We ask at which pressure the volume per atom of CoSi2 (fluorite) reaches 11.9 Å³, within 0.1 Å³, and answer this with PBEsol calculations in the unnamed code. No settings other than 0, 5, 10, 15 and 20 GPa were considered in the runs.

The search opens with a run at 0 GPa, which gives 12.5 Å³. The current value is too high, and the physics offers a clear guide here: pressure lowers the volume per atom. Following this, the search turns to 5 GPa, where the value is 12.2 Å³. Fitting a straight line to the last two results gives an estimate of about 10.0 GPa. The nearest available choice is 10 GPa, where the calculation returns 11.9 Å³. That result is close enough to the target, so no further runs are needed. In total the search took three runs.